# Selecting from crystals that contain yttrium by maximum zone-centre phonon frequency without LO shift

We look for a crystal among 10 crystals that contain yttrium whose maximum zone-centre phonon frequency without LO shift is 309.52 cm⁻¹, to within 10.00 cm⁻¹. Each candidate is calculated in turn with PBEsol, using VASP.

The table below gives the bulk modulus of the candidates, as obtained in earlier calculations.

```
candidate  structure  bulk modulus (GPa)
Y3AlC          Pm-3m               83.13
KYO2            R-3m               87.97
Y3ScP4         Pm-3m               93.40
LaYO3           P3m1              133.26
YSc4N5          C2/m              202.60
Y2Sc3N5         Immm              192.11
NaLiY2Se4       C2/m               42.95
Y2ScInN4        P4mm              175.65
LaYSi         I4/mmm               59.40
YScIn2N4        Pmmm              174.25
```

Earlier results for crystals that contain yttrium show that those with a higher bulk modulus mostly have a higher maximum zone-centre phonon frequency without LO shift. This guides the choice of the next candidate.

1. For Y2ScInN4, the first crystal calculated, the result is 605.05 cm⁻¹.
2. The result lies above the target. We therefore move to a lower bulk modulus and calculate LaYSi (59.40 GPa), which yields 257.20 cm⁻¹.
3. A straight line through the last two results places the target at a bulk modulus of about 76.89 GPa. The closest remaining candidate is Y3AlC (83.13 GPa), which gives 313.48 cm⁻¹.

The search is complete after three runs, with this crystal as the result.